## Adjustment of biaxial strain in the (100) plane to set the in-plane stress of Sr2CuWO6 (I4/m)

This section finds, by PBEsol calculations in GPAW, the biaxial strain in the (100) plane at which the in-plane stress of Sr2CuWO6 (I4/m) comes within 0.30 GPa of -3.41 GPa. Calculations are available only at -1.5, -0.75, +0.75 and +1.5 %.

Starting at +0.75 %, the value obtained is 1.67 GPa. The result is too high. The next setting, -0.75 %, was taken on the side indicated by the fact that more stretching needs more tensile stress. It gave -1.76 GPa. By a linear estimate from the two latest runs, the target lies at about -1.47 %. The run is made at -1.5 %, the nearest possible setting, and gives -3.60 GPa. This meets the target: at -1.5 %, the value is -3.60 GPa. The search took three runs.